Among 13 crystals of space group Pnma, we want one whose band gap comes to 5.2 eV, within 0.1 eV. Calculations run one candidate at a time with r2SCAN+D3(BJ) in VASP 6.6.1. The following table gives the known mean atomic mass of each candidate.

| candidate | mean atomic mass (u) |
|---|---|
| As2Te3 | 106.5 |
| Se2C | 56.7 |
| HgSe | 139.8 |
| SbSBr | 77.9 |
| Sb2Te3 | 125.3 |
| SbSCl | 63.1 |
| Bi2Se3 | 131.0 |
| HgO | 108.3 |
| HgS | 116.3 |
| ScHO2 | 19.5 |
| SbSI | 93.6 |
| BiSCl | 92.2 |
| AsSI | 78.0 |

Past results for crystals of space group Pnma point the way: a higher mean atomic mass has mostly come with a smaller band gap, and the choice follows from that.

The search begins with HgS. Its band gap is 1.7 eV. Too low a value calls for a lower mean atomic mass. The candidate Se2C, with 56.7 u, is calculated next and gives 2.2 eV. That is too low, so a crystal with a lower mean atomic mass is next: ScHO2, whose mean atomic mass is 19.5 u. It gives 5.2 eV. This crystal meets the requirement, which finishes the search after three runs.